The target is a band gap of 2.551 eV for KTaO3 (cubic perovskite), within 0.006 eV. We calculate with SCAN in VASP 6.6.1 to locate the biaxial strain in the (001) plane that gives it. Before these calculations, we relax the crystal structures with PBEsol. Runs are available at -0.75, 0, +0.75 and +1.5 % and at no other setting.

Our first run uses 0 % and returns 2.533 eV.

Too low so far. Lacking a direction from a single run, we calculate at -0.75 % and obtain 2.553 eV.

That meets the target of 2.551 eV within the tolerance, and the search stops after two runs.